To see where the transverse speed of sound of LiH (rock salt) comes to 7.223 km/s within 0.200 km/s, I varied the share of Li replaced by Na and calculated each case with PBEsol in Quantum ESPRESSO. The settings available to me are 0, 25, 75 and 100 %, and nothing in between.

I started at 25 % and got 5.688 km/s.

Since the value was too low and one run says nothing about the direction, I checked 75 % too and found 4.172 km/s.

Wrong direction. On the other side, at 0 %, I got 7.301 km/s.

Close enough to the target, so I stopped here.